# Finding the biaxial strain in the (100) plane at which ZrVP (Pnma) reaches a target volume per atom

For ZrVP (Pnma), the biaxial strain in the (100) plane is varied until the volume per atom comes to 15.20 Å³, within 0.01 Å³. The calculations use SevenNet-l3i5 in SevenNet. The choice of setting is restricted to -1.5, -1, -0.5 and 0 %.

Run 1, at 0 %: 15.41 Å³. The result so far is too high, and stretching a crystal usually gives it more volume. This points to -1 %. Result: 15.27 Å³. A straight line through the last two runs reaches the target at about -1.50 %. The nearest available setting is -1.5 %, which gives 15.20 Å³. -1.5 % is the answer, with a result of 15.20 Å³.

The following table gives all runs in the order in which they were carried out.

```
strain (%)  volume per atom (Å³)
0                          15.41
-1                         15.27
-1.5                       15.20
```